The lattice parameter a of Al7NiPt2Ru4 (P4mm) is to be brought to 3.010 Å, within 0.003 Å. The required pressure is found by runs with r2SCAN, done in GPAW. Only the settings 0, 4, 8 and 12 GPa are available for runs.

The search is started at 0 GPa. The result is 3.027 Å.

8 GPa is chosen next. The reason is that the current value is too high and pressure usually shortens the lattice parameters. The run at 8 GPa gives 2.990 Å.

A straight line through the last two results points to about 3.7 GPa. The closest available setting, 4 GPa, gives 3.008 Å.

This lies within the tolerance of the target. The search is finished after three runs.